### Crystals that contain germanium: screening by density

Which of 15 crystals that contain germanium has a density of 3.62 g/cm³, within 0.20 g/cm³? To answer this, the density is computed for each candidate in turn, with PET-MAD-S 1.6 in UPET. For each candidate, the mean atomic mass is known in advance. The values are:

```
candidate          mean atomic mass (u)
TiW2MoGe8 (Pm)                     91.0
Zr2SiGeO8 (I-4)                    34.3
Si3Ge4C (R3m)                      48.3
TaWSi2Ge2 (C2/m)                   94.4
Si2Ge3Sn5 (Cm)                     86.8
Pd2SiGe (P2_1)                     78.4
Ge5C3 (Pmm2)                       49.9
Ge3Sn4C (P-43m)                    88.1
NiPdGe2 (Pmn2_1)                   77.6
SiGe11 (P3m1)                      68.9
Si6GeC5 (R3)                       25.1
Ti3TaSi3Ge (Pmm2)                  60.2
HfGe5N8 (R-3m)                     46.7
Li2CuGe (F-43m)                    37.5
Si3Ge4Sn (Pm)                      61.7
```

Previous results for crystals that contain germanium show mean atomic mass and density rising together in most cases, those with a higher mean atomic mass having a higher density. This was used to direct the search. The first calculation, for TaWSi2Ge2, yields a density of 10.68 g/cm³. To lower the result, a candidate with a lower mean atomic mass is selected: Si6GeC5 (25.1 u), giving 3.54 g/cm³. This crystal is therefore the one sought.